Which shear strain between [110] and [001] brings the band gap of CaS (rock salt) to 2.194 eV, within 0.009 eV? Calculations with PBE, done in Elk, settle this. The available settings are 0, +2.25, +4.5 and +6.75 %. No other setting can be run.

Run 1 is at 0 %. It gives 2.385 eV. The value from the first run is too high. That run used an extreme setting, so only one direction is left. We take +2.25 % next. The result is 2.326 eV. From the last two runs, a straight line puts the target at about +7.3 %. At +6.75 %, the closest setting, the run gives 2.196 eV. This lies within the tolerance. The search is complete after three runs.